The question is at which strain along [1-100] under uniaxial stress the phonon-limited resistivity at 300 K of Ti (P6/mmm) reaches 50.0 μΩ cm. A tolerance of 0.2 μΩ cm is allowed. Calculations with PBEsol in the unnamed plane-wave code answer it. The search is limited to the settings -1, -0.5, 0, +0.5 and +1 %.

At 0 %, the first run yields 50.7 μΩ cm. The result exceeds the target. We need a second point to see the trend. At +1 %, the value is 53.3 μΩ cm.

Draw a straight line through the last two points. It meets the target near -0.27 %. At -0.5 %, the closest setting, we get 50.0 μΩ cm. The result is close enough to 50.0 μΩ cm. No further run is needed.